**The band gap we want: a search through crystals of space group Cm**

Which of 11 crystals of space group Cm has a band gap of 2.0 eV, to within 0.1 eV? I answer it with PBEsol in CP2K 2026.2, one candidate after another.

The formation energy of each candidate is known from earlier calculations and appears in the table below.

| candidate | formation energy (eV/atom) |
|---|---|
| Ta2NbVO10 | −2.68 |
| Sc3AlO6 | −3.40 |
| KPTeH2O3 | −1.43 |
| Nb2B2S7O | −0.83 |
| Sc2AlBN4 | −1.27 |
| Au2GeSe3 | 0.01 |
| W3GeSn2O15 | −1.79 |
| Ge3Sn2TeSe2S2 | −0.33 |
| Sr3CdSiGe4 | −0.42 |
| Co2CuPt | 0.02 |
| Nb3AsP2 | −0.96 |

I let earlier results for crystals of space group Cm guide the choice. In those, the band gap is mostly smaller where the formation energy is higher.

The first candidate is Nb2B2S7O, with a band gap of 0.3 eV. Too low, so I move to a lower formation energy. W3GeSn2O15 has −1.79 eV/atom and comes out at 2.0 eV. This meets the target 2.0 eV within the tolerance, and the search ends with this crystal.